**Matching a wanted volume per atom within a set of crystals of space group R3m**

We want to find, among 11 crystals of space group R3m, a crystal whose volume per atom is 10.275 Å³, allowing 0.700 Å³. The volume per atom is calculated for one candidate after another with PBEsol in VASP 6.6.1.

The mean atomic mass is already known for each candidate, as listed below.

| candidate | mean atomic mass (u) |
|---|---|
| InTe3 | 124.40 |
| VTlGeC | 84.99 |
| Hg4Te3Se | 158.02 |
| Nb4W3 | 131.88 |
| MgSiN2 | 20.10 |
| TiNb3WC5 | 57.05 |
| LaPrCF | 77.71 |
| Li2Cd2AsN | 54.60 |
| BaCaTi2O6 | 36.91 |
| Al2Ga3Sb2P3 | 59.96 |
| AuBiTe2 | 165.29 |

Earlier results for crystals of space group R3m show that those with a higher mean atomic mass mostly have a larger volume per atom, and this guides the choice.

We start with Hg4Te3Se, which gives 33.179 Å³. We are above the target, so we move to a lower mean atomic mass and take MgSiN2 (20.10 u). The result is 10.853 Å³. The search is complete after two runs, since this crystal meets the requirement.